### A numerical search through crystals that contain mercury for a wanted density

The question is which of 14 crystals that contain mercury has a density of 7.1 g/cm³, within 0.2 g/cm³. I calculate the density for one candidate at a time with r2SCAN in GPAW.

The table lists the known mean atomic mass of each candidate.

| candidate | structure | mean atomic mass (u) |
|---|---|---|
| CdHgTeS | Pmm2 | 118 |
| CdHg2Se3 | P3m1 | 125 |
| MgHg2S3 | P3m1 | 87 |
| LiHg | CsCl type | 104 |
| HgPbTeSe | Pmm2 | 154 |
| HgPtSi | half-Heusler | 141 |
| MgHgTeSe | R3m | 108 |
| Zn3HgS4 | P3m1 | 66 |
| CdCu4HgSn2Te8 | Amm2 | 114 |
| Na2HgSn | F-43m | 91 |
| Be2HgP2 | P-3m1 | 56 |
| GaCuHg2Te4 | I-4 | 131 |
| BeHgS2 | R3m | 68 |
| Au2HgSiTe4 | I-42m | 142 |

For crystals that contain mercury, earlier results show the mean atomic mass and the density mostly rising together: a higher mean atomic mass, a higher density. I choose the candidates with this in mind.

1. My first calculation is for BeHgS2. It gives 5.7 g/cm³.
2. Too low. The next candidate has a higher mean atomic mass: Na2HgSn (91 u). The result is 6.4 g/cm³.
3. From a straight line through the previous two points, I expect the target at a mean atomic mass of roughly 114 u. I calculate CdCu4HgSn2Te8 (114 u), the nearest one left, and obtain 6.3 g/cm³.
4. The result for CdCu4HgSn2Te8 went against the expected direction, so the mean atomic mass is not all that matters. I carry on with the search. Since the result falls short of the target, I choose CdHg2Se3, with a higher mean atomic mass of 125 u. It yields 7.1 g/cm³.

This is the crystal sought. The search is complete.